We look for the biaxial strain in the (001) plane that brings the mean nearest-neighbour distance of Si3GeC2 (Cm) to 1.960 Å, within 0.001 Å, using PBEsol calculations in VASP 6.6.1. We can compute the crystal only at -1.5, -0.75, 0, +0.75 and +1.5 %.

The first run, at +0.75 %, gives 1.978 Å. The current value is too high. It is known that stretching a crystal usually moves its atoms apart, so the search shifts to -0.75 % and finds 1.965 Å. Drawing a straight line through the two latest points puts the target near -1.33 %. At -1.5 %, the nearest setting we can use, the value is 1.959 Å. That is within the tolerance, so the search stops here.